Using VASP with PBEsol, we calculate the band gap of 10 crystals of space group P3_221 one at a time until one comes within 0.20 eV of 2.23 eV.

The mean atomic mass is already known for each candidate and is listed below.

```
candidate,mean atomic mass (u)
AlSbO4,35.5
SiSe2,62.0
AlAsO4,27.7
AlPO4,20.3
AlBiO4,50.0
Se,79.0
HfO2,70.2
SiS2,30.7
AlNO4,17.5
S,32.1
```

Looking at earlier results for crystals of space group P3_221, a higher mean atomic mass usually comes with a smaller band gap. The search makes use of this. The search opens with S, and its band gap is 1.96 eV. Since the result is below the target, the next candidate should have a lower mean atomic mass. We pick AlAsO4 (27.7 u), which gives 3.97 eV. From a linear estimate based on the last two results, the target lies at a mean atomic mass of about 31.5 u. Among those left, SiS2 is nearest (30.7 u) and gives 2.25 eV. It therefore matches the target of 2.23 eV, and the search is complete.